Among 8 crystals of space group Pmm2, I am looking for one with a minimum direct gap of 1.8 eV, within 0.1 eV. I calculate the minimum direct gap one candidate at a time with HSE06 in the unnamed code.

Earlier calculations already provide the volume per atom of each candidate. I list these values here.

| candidate | volume per atom (Å³) |
|---|---|
| Cd4SeS3 | 26.3 |
| Hg4SeS3 | 26.8 |
| AlGa3As3P | 22.3 |
| Ga2In2AsP3 | 23.6 |
| Al2In2P3N | 19.9 |
| AlGa3Sb3P | 26.6 |
| Zn4SeS3 | 20.7 |
| Ga2In2Sb3As | 30.3 |

Earlier results for crystals of space group Pmm2 indicate that the minimum direct gap tends to be smaller when the volume per atom is larger, so I chose candidates with this in mind.

1. First I calculated Ga2In2Sb3As, and the minimum direct gap is 0.2 eV.
2. The value is too low. So the next pick is Ga2In2AsP3, whose volume per atom is smaller, at 23.6 Å³. It gives 1.4 eV.
3. A straight line through the last two results puts the target at a volume per atom of about 21.4 Å³. Of the remaining candidates, Zn4SeS3 comes nearest (20.7 Å³), and it gives 2.9 eV.
4. Drawing a straight line through the two latest results suggests a volume per atom of roughly 22.8 Å³. The closest remaining crystal is AlGa3As3P, at 22.3 Å³, which yields 1.8 eV.

With this result, I have found the crystal I was looking for, after four runs.